# Worked example: the strain along [001] under uniaxial stress at which WP2 (C2/m) reaches a given volume per atom

At what strain along [001] under uniaxial stress does the volume per atom of WP2 (C2/m) reach 14.697 Å³, to within 0.010 Å³? We answer this with calculations using r2SCAN in VASP. Runs are available at -2.4, -1.2, 0, +1.2 and +2.4 % only, so the answer must be sought among these settings.

Starting at −1.2 %, the result is 14.641 Å³. Our value is too low at this stage. Since stretching a crystal usually gives it more volume, the next setting to try is +1.2 %, and it gives 14.779 Å³.

The straight line through the last pair of points crosses the target at about −0.2 %, so the next run is at 0 %, the nearest setting. It yields 14.704 Å³. That result is close enough to the target of 14.697 Å³, and the search ends after three runs.